Among 9 films that contain tellurium, which one reaches an ionisation energy of 5.40 eV, to within 0.04 eV? Candidates are calculated one by one with PBEsol in VASP 6.6.1.

The band gap of each candidate is known from earlier calculations and is listed below.

| candidate | crystal structure | film | band gap (eV) |
|---|---|---|---|
| Cd2TeSe(11-20) | R3m | 6.7 Å | 1.4 |
| AlInTeC(11-20) | R3m | 7.1 Å | 0.4 |
| Cd4HgTe4Se(100) | Imm2 | 4.5 Å | 1.8 |
| AgInTe2(11-20) | R3m | 4.4 Å | 0.8 |
| Pb2TeSe(110) | Pmc2_1 | 6.3 Å | 1.0 |
| MgHg4Te5(100) | I-4m2 | 9.2 Å | 0.8 |
| ReMoTe2S2(110) | Imm2 | 10.0 Å | 0.2 |
| Mg3ZnCd2Te6(010) | Cm | 13.6 Å | 1.8 |
| Cd5TeS4(11-20) | R3m | 6.3 Å | 1.6 |

Among films that contain tellurium, the band gap and the ionisation energy have mostly risen together in earlier results: where the band gap is larger, the ionisation energy is usually higher. The search uses this as a guide.

I start with ReMoTe2S2(110), which gives 4.71 eV. That is too low, so the next candidate should have a larger band gap: Pb2TeSe(110), with 1.0 eV. It gives 4.49 eV. The result for Pb2TeSe(110) goes against the guide, so band gap cannot be the only factor. The search continues from here. Since the value is too low, a larger band gap is needed. Cd4HgTe4Se(100) has 1.8 eV and gives 5.37 eV. With this, the crystal that meets the target of 5.40 eV is found, and the search ends.